The task: find the biaxial strain in the (100) plane at which TaMn3Zn4 (Cmmm) has a strain normal to the plane of 1.3 %, to within 0.3 %. We compute with PBEsol in GPAW. Runs are possible at -1.5, -0.75, +0.75 and +1.5 %, and at no other setting.

The search begins at +1.5 %, which gives -2.6 %. We know that a crystal that is stretched in a plane usually gets thinner across it. With the current value too low, this points to +0.75 %, which yields -1.3 %. The linear estimate from the last two runs points to about -0.75 %. We run at -0.75 %, the closest available setting, and obtain 1.2 %. This matches the target 1.3 % within the tolerance, so no further run is needed. The search uses three runs.